At what biaxial strain in the (110) plane does the mean nearest-neighbour distance of Sr2SnO4 (I4/mmm) come to 2.1705 Å, within 0.0020 Å? The runs below, done with r2SCAN in VASP, answer this. I should say that runs are possible at -1.6, -0.8, 0, +0.8 and +1.6 % and at nothing in between.

I started at 0 %, which gave 2.1496 Å. Up to now the value is too low. It is known that stretching a crystal usually moves its atoms apart. Following that, the search moves on to +0.8 %, where the result is 2.1599 Å. The linear estimate from the two latest runs is about +1.62 %. At +1.6 %, the nearest setting available, the result was 2.1705 Å. That meets the target within the tolerance, so there was no need to go further. In all, the search used three runs.

The table below lists every run from the steps above, in the order they were done.

```
strain (%)  mean nearest-neighbour distance (Å)
0                                        2.1496
0.8                                      2.1599
1.6                                      2.1705
```